Question: at which thickness of a film with (110) faces does the ionisation energy of InAs (zinc blende) come to 4.856 eV, within 0.004 eV? I answer it with PBE calculations in the unnamed code. The available settings are 6.5, 10.9, 15.3 and 19.6 Å, and nothing in between.

I begin with 6.5 Å and get 4.908 eV. Since the first run sat at an extreme setting and gave too high a value, only one direction is left to search. The next run used 10.9 Å. It gave 4.854 eV. That meets the target of 4.856 eV, and I end the search.